**Finding the biaxial strain in the (001) plane that gives TaNb2VO8 (Cmm2) a chosen volume per atom**

Target: a volume per atom of 12.054 Å³ for TaNb2VO8 (Cmm2), within 0.009 Å³. The setting to vary is the biaxial strain in the (001) plane. All runs use PET-OMat-S in UPET. The search is limited to -1.5, -1, -0.5 and 0 %. Runs cannot be made at any other setting.

First run: at 0 %, the value is 12.114 Å³. The value so far is too high. It is known that stretching a crystal usually gives it more volume. The next setting is therefore −1 %. It gives 11.990 Å³. The last two runs suggest, on a straight line, a setting of about −0.48 %. The nearest available one is −0.5 %. At −0.5 %, the value is 12.052 Å³. The result meets the target of 12.054 Å³ within the tolerance. The search stops after three runs.